Calculations with LDA in SIESTA are used to determine the pressure at which the lattice parameter c of SiSn3O8 (Cmmm) equals 6.117 Å, within 0.005 Å. Calculations are available only at the following settings: 0, 5, 10, 15 and 20 GPa.

Run 1 is made at 0 GPa and gives 6.214 Å. It is known that pressure usually shortens the lattice parameters. As the value was too high, the search moved to 10 GPa, and the result was 6.163 Å. From a straight line through the two latest runs, the target lies at about 19.0 GPa. The nearest setting available is 20 GPa. It gives 6.117 Å. This lies within the tolerance of the target value, and the search ends here.